Pressure needed to reach a target lattice parameter c in AlTlAs2 (P4/mmm)

Using PBEsol in GPAW, we determine at which pressure the lattice parameter c of AlTlAs2 (P4/mmm) comes to 6.81 Å, within 0.01 Å. The data set covers the settings 0, 1.5, 3 and 4.5 GPa and no others.

Run one is made at 0 GPa. It gives 6.89 Å. Because pressure usually shortens the lattice parameters, a result that is too high tells us which side to search on. The next run uses 3 GPa and gives 6.74 Å. The last two results, joined by a straight line, reach the target at about 1.6 GPa. Taking the nearest available setting, 1.5 GPa, gives 6.81 Å. Since this lies within the tolerance, the search is finished.